We are given 10 crystals of three elements. We look for one whose formation energy equals −3.00 eV/atom to within 0.05 eV/atom. Each candidate is calculated separately with LDA in VASP 6.6.1. We already know the mean nearest-neighbour distance for every candidate from earlier calculations. They are collected in the following table.

<table>
<tr><th>candidate</th><th>mean nearest-neighbour distance (Å)</th></tr>
<tr><td>Co3Ni3Pt2 (P-4m2)</td><td>2.516</td></tr>
<tr><td>LiAgCl2 (I4_1/amd)</td><td>2.499</td></tr>
<tr><td>GaCuSe2 (I4_1/amd)</td><td>2.572</td></tr>
<tr><td>Zn3Te2Se (P3m1)</td><td>2.507</td></tr>
<tr><td>Zn4PbSe5 (Imm2)</td><td>2.461</td></tr>
<tr><td>Cu3Ag3Sn2 (Pmm2)</td><td>2.702</td></tr>
<tr><td>Ba3W2O9 (R-3c)</td><td>2.079</td></tr>
<tr><td>TaCuRu2 (Heusler)</td><td>2.611</td></tr>
<tr><td>GaIn3Te4 (I-42m)</td><td>2.857</td></tr>
<tr><td>Al4Ni3Pt (R3)</td><td>2.404</td></tr>
</table>

Earlier results give us a guide for crystals of three elements. The mean nearest-neighbour distance and the formation energy mostly rise together in them. So a larger mean nearest-neighbour distance points to a higher formation energy.

We start with Zn4PbSe5. The calculation gives −0.54 eV/atom. The last result lies above the target. We pick Ba3W2O9, since its mean nearest-neighbour distance of 2.079 Å is smaller. Its result is −3.02 eV/atom. This lies within the tolerance. The search therefore stops at this crystal.